For Nd2Zn3Tl3 (Pmmm), the aim is a strain normal to the plane of 1.77 %, within 0.20 %. The biaxial strain in the (010) plane is varied, and each setting is calculated with PET-OMat-S in UPET. No settings other than -1.6, -0.8, +0.8 and +1.6 % can be run.

Starting at +1.6 %, the calculation returns -2.13 %. Because a crystal that is stretched in a plane usually gets thinner across it, the search can respond to a value that is too low in a definite way. It continues with +0.8 %. That run gives -1.05 %. A linear estimate from the last two results points to about -1.29 %. The closest setting that can be used is -1.6 %. It yields 1.72 %. With this value the target is reached within the tolerance. The search is complete.